## Tuning the mean nearest-neighbour distance of ScAlGaInN4 (Imma) by biaxial strain in the (010) plane

Which biaxial strain in the (010) plane gives ScAlGaInN4 (Imma) a mean nearest-neighbour distance of 2.138 Å, within 0.002 Å? Runs with PBEsol in VASP settle it. You can run the calculation at -1.6, -0.8, 0, +0.8 and +1.6 %, but at no other setting.

The first run, at −1.6 %, gives 2.100 Å. The value so far is too low. Since stretching a crystal usually moves its atoms apart, the next setting is 0 %, which gives 2.126 Å. A linear estimate based on the last two runs gives about +0.74 %. The closest setting available is +0.8 %, with 2.138 Å. That meets the target 2.138 Å within the tolerance. Search complete after three runs.

For reference, the following table collects the runs described above in the order in which they were made.

```
strain (%)  mean nearest-neighbour distance (Å)
−1.6                                      2.100
0                                         2.126
0.8                                       2.138
```